The question here is at which share of In replaced by Al the lattice parameter c of GaIn3N4 (Cm) reaches 5.64 Å, within 0.03 Å. We answer it with PBE calculations in VASP. Runs can be done at 0, 33.3, 66.7 and 100 %, but not at any setting in between or beyond.

Our starting point is 0 %, which gives 6.06 Å.

The value from the first run, taken at one end of the settings, is too high. Settings on one side are all that is left to try. Next comes 66.7 %, giving 5.66 Å. This lies within the tolerance, and we stop here after two runs.